Searching films that contain arsenic for a wanted ionisation energy

Using PBE in GPAW 26.7.0, candidates among 8 films that contain arsenic are calculated one by one until one has an ionisation energy within 0.020 eV of 5.356 eV. Known mean nearest-neighbour distances of the candidates, from earlier calculations, are listed below.

| candidate | crystal structure | film | mean nearest-neighbour distance (Å) |
|---|---|---|---|
| AlAs(110) | – | 10 Å, As at the surface | 2.4644 |
| In3AsP2(010) | Imm2 | 12.8 Å | 2.5760 |
| Al2Ga2InAs5(010) | Cm | 4.1 Å | 2.4510 |
| Ga2InAs3(11-20) | P3m1 | 8.4 Å | 2.5104 |
| Ga5Sb2As3(010) | Cm | 8.4 Å | 2.5215 |
| Al3As2P(11-20) | P3m1 | 9.9 Å | 2.4106 |
| Al2GaAsP2(010) | Imm2 | 17.6 Å | 2.3915 |
| ZnSnAsP(010) | Cc | 4.1 Å | 2.4163 |

Guide for the choice: in earlier results for films that contain arsenic, the ionisation energy is mostly lower where the mean nearest-neighbour distance is larger.

Candidate one, AlAs(110), has an ionisation energy of 5.328 eV. To bring the value up, Al2Ga2InAs5(010) is taken next, since its mean nearest-neighbour distance is smaller (2.4510 Å). The result is 5.368 eV. Here the crystal meets the target of 5.356 eV, and no further candidates need checking.